The aim is the biaxial strain in the (001) plane at which NiPt7Si5Ge3 (Pm) has a volume per atom of 15.14 Å³ (tolerance 0.03 Å³). Runs were done with MACE-MPA-0 in MACE 0.3.16. The setting can only take the values -2.4, -1.2, 0, +1.2 and +2.4 %.

The initial calculation at 0 % gives 15.45 Å³.

Current result: too high. Stretching a crystal usually gives it more volume, so the correction points one way, and -1.2 % is the next run. It gives 15.29 Å³.

Fitting a line through the last two results puts the target near -2.3 %. I ran the nearest setting, -2.4 %: 15.14 Å³.

This meets the target within the tolerance. Total: three runs.